In2TlP3 (P3m1): volume per atom controlled by strain along [1-100] under uniaxial stress

A series of SevenNet-l3i5 calculations with SevenNet was used to identify the strain along [1-100] under uniaxial stress at which the volume per atom of In2TlP3 (P3m1) comes to 27.1 Å³, within 0.1 Å³. Calculations are available only at the following settings: 0, +1.5, +3 and +4.5 %.

The search started at 0 % with a result of 26.9 Å³. It is known that stretching a crystal usually gives it more volume. As the value so far was too low, the search moved to +3 %, where the result was 27.4 Å³. From a linear estimate based on the last two runs, the target should be reached near +1.2 %. The run at +1.5 %, the nearest available setting, gives 27.1 Å³. This agrees with the target of 27.1 Å³ within the tolerance, and the search ends after three runs.